The task is to determine the strain along [001] under uniaxial stress at which the volume per atom of GaIn (Aem2) reaches 24.287 Å³, within 0.020 Å³. This is addressed by calculations with r2SCAN in VASP. Calculations are available only at the following settings: -1.2, 0, +1.2 and +2.4 %.

The first run, at 0 %, gives 24.026 Å³. At this stage the result is too low. It is known that stretching a crystal usually gives it more volume. The search therefore moves to +1.2 %, where the value is 24.147 Å³.

Drawing a straight line through the two most recent results gives an estimate of about +2.6 %. At +2.4 %, the nearest setting available, the value is 24.285 Å³. This meets the tolerance, and the search is complete after three runs.

For reference, the complete set of runs is tabulated below in the sequence in which they were carried out.

```
strain (%),volume per atom (Å³)
0,24.026
1.2,24.147
2.4,24.285
```